We searched 15 crystals of space group Fm-3m that contain fluorine for one with a longitudinal speed of sound of 3.80 km/s (within 0.10 km/s). Candidates were calculated one after another with PET-OMat-S in UPET.

The mean atomic mass was already known for every candidate and is listed below.

| candidate | mean atomic mass (u) |
|---|---|
| K2InCoF6 | 36.6 |
| MgMnF6 | 24.2 |
| Cs2NaBiF6 | 61.2 |
| Tl2SiF6 | 61.2 |
| Rb2KScF6 | 36.9 |
| Cs2NaInF6 | 51.8 |
| Rb2KAlF6 | 35.1 |
| Na2NiF6 | 24.3 |
| Cs2NaCoF6 | 46.2 |
| Rb2KAsF6 | 39.9 |
| RbKCu2F6 | 36.6 |
| K2SiF6 | 24.5 |
| CaMnF6 | 26.1 |
| Cs2TlNiF6 | 64.3 |
| Cs2SiF6 | 45.3 |

Earlier results for crystals of space group Fm-3m that contain fluorine showed that those with a higher mean atomic mass mostly have a lower longitudinal speed of sound. This guided the choice of candidates.

For Cs2NaInF6, the first candidate, the result was 3.46 km/s.

The result fell short of the target, so we went to Cs2NaCoF6, whose mean atomic mass of 46.2 u is lower. It gave 3.56 km/s.

Joining the last two results by a straight line gave a mean atomic mass of about 32.8 u. We took Rb2KAlF6, the nearest remaining candidate at 35.1 u, and got 4.32 km/s.

Following a straight line through the last two points, we aimed for a mean atomic mass of about 42.7 u. The nearest remaining crystal, Cs2SiF6 at 45.3 u, gave 2.60 km/s.

From a linear estimate through the last two results, the target lay near a mean atomic mass of 38.2 u. Of the candidates left, Rb2KScF6 came closest with 36.9 u. It gave 3.98 km/s.

Too high. The next candidate, Rb2KAsF6, had a higher mean atomic mass of 39.9 u and came out at 3.77 km/s.

It was within the tolerance, so this crystal was the one sought and the search stopped.